Target minimum direct gap: 0.5 eV, within 0.1 eV. Candidates: 9 crystals of space group R3m. Calculated one by one, WC, SIESTA. Structures were relaxed beforehand with a different method, PBE.

Mean atomic mass for all candidates, known beforehand:

| candidate | mean atomic mass (u) |
|---|---|
| Al2In3As2P3 | 64.12 |
| Si4GeC5 | 24.50 |
| SiGe | 50.36 |
| Si4PbC5 | 37.96 |
| Zn5Te3Se2 | 86.76 |
| Mg5Hg3Se4S4 | 72.96 |
| ZnAlInO4 | 38.74 |
| BaPbSeS | 113.89 |
| Si4SnC5 | 29.11 |

For crystals of space group R3m, a higher mean atomic mass mostly goes with a smaller minimum direct gap. That is from earlier results. We use it to pick the next candidate. First candidate: SiGe. Minimum direct gap: 0.7 eV. The value is too high. With a higher mean atomic mass of 72.96 u, Mg5Hg3Se4S4 is next and gives 0.1 eV. Linear estimate: mean atomic mass near 57.89 u. Nearest remaining candidate is Al2In3As2P3, at 64.12 u. Got 0.5 eV. This crystal is the one we wanted. Search done after three runs.